CaTiO3 (cubic perovskite): setting the mean nearest-neighbour distance by biaxial strain in the (001) plane

Using Quantum ESPRESSO with PBE, runs for CaTiO3 (cubic perovskite) at different values of biaxial strain in the (001) plane are made until the mean nearest-neighbour distance comes within 0.001 Å of 2.100 Å. Runs can be done at -1, 0, +1 and +2 % only.

At +1 %, the first calculation returns 2.105 Å. Current result is too high, and stretching a crystal usually moves its atoms apart. That points to 0 %, which comes out at 2.101 Å. Close enough to 2.100 Å. Done after two runs.